**A search for a set Debye temperature across crystals that contain indium**

The task is to find which of 13 crystals that contain indium has a Debye temperature of 649.4 K, within 10.0 K. We calculate the Debye temperature one candidate at a time with PBEsol in the unnamed plane-wave code.

Below, the table shows the mean atomic mass already available for all candidates.

```
candidate       structure  mean atomic mass (u)
MnInNiRh             Pmmm                  82.8
In2CuBiSe2          I-4m2                 110.0
ZnIn2            fluorite                  98.3
In6SbAsP4            C222                  84.1
In3Ni2Au             Cmmm                 109.8
LuIn3          Cu3Au type                 129.9
InPd7               Fm-3m                 107.5
Y3ScGa4In4N12        P3m1                  50.7
In5SbAs3P             R3m                  95.2
AlGa2In2As5           R3m                  77.1
Ba2VInO6           P4/mmm                  53.6
Sc3GaInN5             R3m                  38.9
Ga3InN4              P3m1                  47.5
```

Earlier results for crystals that contain indium show that a higher mean atomic mass mostly goes with a lower Debye temperature. This guides the choice of the next candidate. Starting with LuIn3, we obtain 204.1 K. The result falls short of the target. We move to a lower mean atomic mass and take Ga3InN4 (47.5 u), which yields 527.0 K. To raise the value, we pick a crystal with a lower mean atomic mass, Sc3GaInN5 at 38.9 u. It gives 648.4 K. The result lies within the tolerance, so this is the crystal we look for, found after three runs.